Searching single layers for a chosen effective electron mass

The task is to find which of 13 single layers comes to an effective electron mass of 0.314 mₑ, allowing 0.060 mₑ. The candidates are calculated with optB88-vdW in CP2K, one at a time. For each candidate, the minimum direct gap has been calculated before, and the values are given in the table below.

```
candidate	minimum direct gap (eV)
WMoO4	1.752
CdH2O2	2.537
Ge5Pb3Se5S3	1.144
Ti2CO2	1.147
W2TeSe3	1.360
PbI2	2.956
PbBi2Te4	1.320
HfSe2	1.511
ZrNCl	2.152
HfO2	5.322
Hf2SnS6	1.575
AlCl3	5.512
Bi5SbSe9	1.050
```

For single layers, previous calculations suggest that a larger minimum direct gap usually goes together with a larger effective electron mass. The search made use of this trend. The first calculation is for Bi5SbSe9 and gives 0.119 mₑ. Since the result is below the target, a crystal with a larger minimum direct gap is chosen next. This is Hf2SnS6, whose minimum direct gap is 1.575 eV, and it gives 0.545 mₑ. A linear estimate points to a minimum direct gap of about 1.290 eV. Among the remaining crystals, PbBi2Te4 is closest (1.320 eV). For it, 0.105 mₑ is found. The result lies below the target, so HfSe2 is tried next, as its minimum direct gap is larger (1.511 eV). It gives 0.322 mₑ. The result is within the tolerance, which means this crystal is the answer, found after four runs.